**Tuning the minimum direct gap of Ge2SiN4 (I-42d) by biaxial strain in the (100) plane**

For Ge2SiN4 (I-42d), the biaxial strain in the (100) plane is adjusted until the calculated minimum direct gap lies within 0.004 eV of 3.341 eV. All runs use r2SCAN in GPAW. Only the settings -2.25, -1.5, -0.75 and 0 % can be computed.

At 0 % the calculation yields 3.295 eV. An extreme setting was used first and gave a value below the target. The search is thus confined to the settings on the opposite side, of which −1.5 % is taken next. It yields 3.365 eV. Assuming a straight line through the last two results, the target lies near −0.99 %. The run is made at the closest available setting, −0.75 %, and gives 3.343 eV. The result lies within the tolerance, so the search ends here.